# Worked example: the biaxial strain in the (0001) plane at which CdSn3Se2S2 (R-3m) reaches a given density

Here the biaxial strain in the (0001) plane is varied until the density of CdSn3Se2S2 (R-3m) lies within 0.005 g/cm³ of 6.077 g/cm³. Every run uses LDA and the program VASP. The settings at which a run can be made are -1, -0.5, 0, +0.5 and +1 %, and none besides.

Starting at 0 %, the result is 6.125 g/cm³.

As the current value is too high and stretching a crystal usually lowers its density, the search moves to +1 %. This gives 6.075 g/cm³. This meets the target of 6.077 g/cm³ within the tolerance, and the search ends after two runs.